Finding the share of Al replaced by Ga that gives ScAl2InN4 (Imma) the wanted lattice parameter b

At which share of Al replaced by Ga does the lattice parameter b of ScAl2InN4 (Imma) reach 6.20 Å, within 0.01 Å? Calculations with PET-MAD-S 1.6 in UPET are used to find out. Only the settings 0, 25, 50, 75 and 100 % can be computed.

At 25 %, the starting point, the result is 6.17 Å. The result lies below the target. To learn which way to move, a second run is made at 50 %. It gives 6.20 Å. This is within the tolerance, and the search ends.